Worked exercise: using PBE in GPAW, determine the thickness of a film with (110) faces for which the mean nearest-neighbour distance of HfC (zinc blende) equals 2.1150 Å to within 0.0040 Å. Runs are available at 3.6, 7.1, 10.7 and 14.3 Å only, so the answer must be sought among these settings.

A first calculation at 3.6 Å yields 2.0724 Å.

With the first run made at a limit of the range and its value too low, settings on only one side are left for consideration. 10.7 Å is selected next. The result is 2.1396 Å.

With the target bracketed by 3.6 Å and 10.7 Å, the next trial is at 7.1 Å, which returns 2.1177 Å.

This meets the target of 2.1150 Å within the tolerance, and the search ends after three runs.

Below, the runs just described are set out in the order in which they were carried out.

| thickness (Å) | mean nearest-neighbour distance (Å) |
|---|---|
| 3.6 | 2.0724 |
| 10.7 | 2.1396 |
| 7.1 | 2.1177 |